At which share of Sn replaced by Zr does the band gap of Si2GeSn3N8 (Pm) come to 2.055 eV, within 0.050 eV? I tried to answer this with PBE calculations in GPAW. I could only run the calculations at 0, 33.3, 66.7 and 100 %, so the answer has to come from those settings.

My first run, at 0 %, gives 1.001 eV. Because I had started at an extreme setting and fallen short, there was only one direction left to go. I moved to 66.7 % and obtained 1.854 eV. Right direction, not far enough. The next run, at 100 %, gives 2.033 eV. That result lies within the tolerance, so three runs were all it took.

The following table collects each of the runs mentioned so far, from first to last.

| share replaced (%) | band gap (eV) |
|---|---|
| 0 | 1.001 |
| 66.7 | 1.854 |
| 100 | 2.033 |